This search looks for the share of La replaced by Sc that gives LaP (rock salt) a transverse speed of sound of 2.97 km/s, within 0.06 km/s. All runs use PBEsol in VASP. The available settings are 0, 25, 50, 75 and 100 %, and no others can be run.

Starting at 100 %, we get 4.43 km/s. With the first run at one end of the range and its value too high, the remaining choices all lie on one side. Running 50 % gives 3.37 km/s.

A linear estimate based on the last two runs lands at about 31 %. The run at the nearest setting, 25 %, gives 3.10 km/s. That moved in the right direction, just not far enough. The next run is at 0 %, with a result of 2.96 km/s. This falls inside the tolerance, so the search is finished.

Every run from the steps above, in order:

| share replaced (%) | transverse speed of sound (km/s) |
|---|---|
| 100 | 4.43 |
| 50 | 3.37 |
| 25 | 3.10 |
| 0 | 2.96 |